**Target volume per atom of W4Se7S (Pm): determination of the biaxial strain in the (001) plane**

Calculations with PET-OMAD-S+D3(BJ) in UPET determine the biaxial strain in the (001) plane at which the volume per atom of W4Se7S (Pm) comes to 18.62 Å³, within 0.03 Å³. Runs can be performed at -1, -0.5, 0, +0.5 and +1 % and at no other setting.

The search begins at +0.5 %, giving 18.70 Å³. Because stretching a crystal usually gives it more volume, a value that is too high calls for a move to 0 %. That setting gives 18.56 Å³. The search ends without a match. Settings 0 % and +0.5 % are neighbours whose results bracket 18.62 Å³, yet both fall outside the tolerance. Closest is 0 %, at 18.56 Å³, and a straight line between the two results meets the target near +0.21 %.